**Search among crystals of two elements for a target minimum direct gap**

The minimum direct gap was to come to 5.949 eV, within 0.200 eV, for one of 14 crystals of two elements. The candidates were calculated singly with PBEsol0 in VASP. Before these calculations, the structures had been relaxed with PBEsol. The mean atomic mass of each candidate was already known and is listed below.

```
candidate,structure,mean atomic mass (u)
TiO2,P3_221,26.62
BaTe,rock salt,132.47
Sc2O3,R3m,27.58
AlAs,zinc blende,50.95
Ge3N4,P31c,39.13
BaS,rock salt,84.70
InP,wurtzite,72.90
InN,wurtzite,64.41
Ge3As4,P31c,73.94
TiO2,I4_1/amd,26.62
FeP2,Pnnm,39.26
CaF2,Pnnm,26.02
Ag2O,Pn-3m,77.25
AlN,wurtzite,20.49
```

The choice was guided by earlier results for crystals of two elements, in which a higher mean atomic mass mostly went with a smaller minimum direct gap.

The calculation for Ge3N4, taken first, gave 4.537 eV.

This was too low, so a crystal with a lower mean atomic mass came next: AlN, whose mean atomic mass was 20.49 u. It gave 6.219 eV.

A straight line through the last two results put the target at a mean atomic mass of about 23.48 u. Of the candidates left, CaF2 came nearest, at 26.02 u, and gave 9.697 eV.

Against the rule of thumb, CaF2 took the result further from the target. The mean atomic mass was clearly not the only factor, and the search continued. Being too high, the result pointed to a higher mean atomic mass. Sc2O3 (27.58 u) was calculated next and gave 5.989 eV.

That result was within the tolerance, and the search among the crystals ended with this one.